### Finding the biaxial strain in the (11-20) plane that gives AlP (wurtzite) a wanted minimum direct gap

We want the minimum direct gap of AlP (wurtzite) to be 1.98 eV, within 0.04 eV, and vary the biaxial strain in the (11-20) plane to get there. The calculations use WC in SIESTA. The available settings are -3.6, -2.4, -1.2 and 0 %. Runs at other values are not possible.

Starting at 0 %, the value comes out as 2.34 eV. Next run: -1.2 %, which gives 2.23 eV. It was chosen because the first run used a setting at one end of the range and gave too high a value, so all remaining candidates lie on one side. Drawing a straight line through the last two points puts the target near -3.9 %. We run at -3.6 %, the closest setting, and get 1.89 eV. Between -3.6 % and -1.2 % the value passes the target, so the next setting is -2.4 %. The result is 2.09 eV. The search ends without a match. The target 1.98 eV lies between the results for -3.6 % and -2.4 %, which are neighbouring settings, but neither result is within the tolerance. The closer one is -3.6 %, with 1.89 eV. A straight line between the two results reaches the target at about -3.1 %.